We want the volume per atom of SrSnO3 (R-3) at 14.61 Å³, within 0.01 Å³. Calculations with rigid-ion Morse in LAMMPS tell us which strain along [0001] under uniaxial stress achieves this. Here the calculation accepts only a few settings, namely -3, -2, -1 and 0 %.

At 0 %, our first run yields 14.85 Å³. The value so far is too high. Since stretching a crystal usually gives it more volume, we move to -1 %, which gives 14.77 Å³. A linear estimate from the last two runs points to about -3.0 %. We run at -3 %, the closest setting we have, and get 14.61 Å³. That value lies close enough to the target, 14.61 Å³, and we stop after three runs.